A crystal with a given density of states near the Fermi level among crystals that contain platinum

We look among 12 crystals that contain platinum for a density of states near the Fermi level of 1.60 states/eV per atom within 0.03 states/eV per atom, calculating one candidate after another with PBE in Quantum ESPRESSO 7.5.

Known volumes per atom of the candidates, from earlier calculations:

<table>
<tr><th>candidate</th><th>volume per atom (Å³)</th></tr>
<tr><td>Al4CoPt (I422)</td><td>15.3</td></tr>
<tr><td>FeNi2Pt (R3m)</td><td>12.6</td></tr>
<tr><td>PtSn2 (fluorite)</td><td>23.5</td></tr>
<tr><td>Fe3Co2Pt (Cmmm)</td><td>12.4</td></tr>
<tr><td>Ni7Pt (Fm-3m)</td><td>11.6</td></tr>
<tr><td>TiPtSi2 (P4/mmm)</td><td>14.3</td></tr>
<tr><td>FeNi2Pt (P3m1)</td><td>12.6</td></tr>
<tr><td>Al2CoNi2Pt (P4mm)</td><td>12.4</td></tr>
<tr><td>CuPtIrRu (P4mm)</td><td>14.0</td></tr>
<tr><td>Mg2ZnPt3 (R-3m)</td><td>16.9</td></tr>
<tr><td>NbPtIrW5 (Pmm2)</td><td>16.1</td></tr>
<tr><td>FeCoNiPt (Pmmm)</td><td>12.5</td></tr>
</table>

In earlier results for crystals that contain platinum, volumes per atom and densities of states near the Fermi level mostly move in opposite directions, a larger volume per atom going with a lower density of states near the Fermi level. This guides the choice. Al2CoNi2Pt comes first and yields 0.86 states/eV per atom. Too low, hence Ni7Pt, with volume per atom 11.6 Å³, which is smaller. It gives 1.62 states/eV per atom. This is the crystal sought. The search took two runs.